Among 13 films that contain scandium, a crystal with an ionisation energy of 7.937 eV, within 0.200 eV, is sought. The candidates are calculated individually with LDA in VASP.

The band gap of each candidate is known from earlier calculations and is listed below.

| candidate | crystal structure | film | band gap (eV) |
|---|---|---|---|
| LaYSc2O6(010) | Cm | 3.4 Å | 2.8 |
| ScAlO3(11-20) | R3c | 10.1 Å | 3.9 |
| Sc3AlInN5(110) | I4mm | 8.8 Å | 0.9 |
| ScGaN2(11-20) | R-3m | 6.2 Å | 1.1 |
| ScAlN2(110) | – | 8 Å, Sc at the surface | 1.2 |
| ScTaO4(001) | P2/c | 5.1 Å | 2.8 |
| Sc3Ga2N5(100) | C2/m | 13.9 Å | 0.9 |
| Cs2NaScF6(110) | Fm-3m | 9.1 Å | 6.0 |
| YScAlN3(11-20) | P3m1 | 7.9 Å | 0.6 |
| ScIn3Te2S2(100) | – | 8 Å, S at the surface | 0.9 |
| LuScAl2N4(110) | – | 8 Å, Lu at the surface | 0.7 |
| Sc2Si2O7(110) | C2/m | 5.0 Å | 3.7 |
| YSc2AlN4(11-20) | R3m | 6.3 Å | 1.1 |

The selection is guided by a trend seen in earlier results for films that contain scandium: those with a larger band gap tend to have a higher ionisation energy.

The first candidate is YSc2AlN4(11-20), with an ionisation energy of 3.723 eV. The last value being too low, Cs2NaScF6(110) follows, with a larger band gap of 6.0 eV. It returns 8.047 eV. This candidate satisfies the target within the tolerance, which completes the search after two runs.